For InP (zinc blende), we seek the share of In replaced by Al at which the mean nearest-neighbour distance comes to 2.4402 Å within 0.0050 Å, using GFN1-xTB calculations in tblite. Calculations are available only at 0, 50, 75 and 100 %, so the answer must be chosen from these settings.

The search begins at 100 % with a value of 2.4078 Å.

A value below the target at the extreme first setting leaves only the settings on one side. Of these, 50 % comes next and yields 2.4389 Å.

This meets the target of 2.4402 Å within the tolerance, and no further runs are needed.